Target: a band gap of 0.99 eV, within 0.07 eV. Candidates: 15 crystals that contain arsenic. Each is calculated in turn with r2SCAN in GPAW. The crystal structures come from an earlier relaxation with PBEsol.

The mean atomic mass is known for all candidates and is given here.

| candidate | mean atomic mass (u) |
|---|---|
| Al3SbAs2 (Imm2) | 58.76 |
| AlGa2As2P (I-4m2) | 57.87 |
| HgAs2O6 (P-31m) | 49.60 |
| Cd2AsBr (P3m1) | 94.91 |
| Ga3As2N (Cmc2_1) | 62.17 |
| Al3AsP2 (I-4m2) | 36.30 |
| Ga3InAsN3 (P3m1) | 55.12 |
| Ga2AsP (R-3m) | 61.34 |
| Li2Zn2AsP (P-4m2) | 41.76 |
| Li4GaAu2As (R3m) | 70.79 |
| AlGa3SbAs2P (Pm) | 67.34 |
| Ga4SbAs3 (P-43m) | 78.18 |
| Nb2AsPO8 (Pc) | 34.98 |
| Rb2Li2AsBr (R3m) | 56.61 |
| Al2Ga4SbAs4P (C2) | 65.44 |

For crystals that contain arsenic, earlier results indicate that the band gap is mostly smaller where the mean atomic mass is higher. The search uses this to decide which candidate to try. Starting with Ga2AsP gives a band gap of 0.00 eV. Too low. Next is a crystal with a lower mean atomic mass, Al3AsP2 at 36.30 u. Result: 1.83 eV. A straight line through the last two points meets the target near a mean atomic mass of 47.79 u. Among those left, HgAs2O6 is nearest with 49.60 u. Its result is 1.44 eV. Too high, so the search moves to a higher mean atomic mass. Al3SbAs2 has 58.76 u and gives 1.38 eV. Status: no match. Expected mean atomic mass range: 58.76 u to 61.34 u, from the results so far and the search rule. Untried candidates in this range: none. Closest result: Al3SbAs2, with 1.38 eV.